At what biaxial strain in the (001) plane does the density of V2FeAuO7 (C2) reach 5.25 g/cm³, within 0.01 g/cm³? Calculations with PBE in VASP 6.6.1 answer this. Runs are possible only at 0, +0.5, +1 and +1.5 %.

At 0 %, the result is 5.29 g/cm³.

So far the result is too high. We know that stretching a crystal usually lowers its density. That points to +1 %, which gives 5.22 g/cm³.

Assuming a straight line through the last two runs, the target falls at about +0.57 %. The nearest setting, +0.5 %, gives 5.25 g/cm³.

This meets the target, 5.25 g/cm³, within the tolerance. The search took three runs.